We searched for the biaxial strain in the (001) plane that brings the volume per atom of Al3InN4 (Pm) to 12.37 Å³ within 0.04 Å³, using PET-OMat-S in UPET 0.3.1. The calculations are limited to 0, +1.5, +3 and +4.5 %.

At 0 %, the starting value is 11.86 Å³.

With the value too low and given that stretching a crystal usually gives it more volume, the search continues at +3 %: 12.35 Å³. That is within tolerance, so no further run is needed. The search took two runs.